Using VASP with PBEsol, we search for the share of Y replaced by Sc at which YNiBi (half-Heusler) reaches a mean nearest-neighbour distance of 2.7263 Å, within 0.0050 Å. Calculations are available only at the following settings: 0, 25, 50, 75 and 100 %.

At 50 %, the first calculation gives 2.7099 Å. The value is too low. Since one run cannot tell us in which direction to move, we try a second setting, 0 %, and obtain 2.7669 Å. If we draw a straight line through the last two results, it meets the target near 36 %. We run at 25 %, the closest setting available, and obtain 2.7248 Å. The result lies within the tolerance, so no further runs are needed.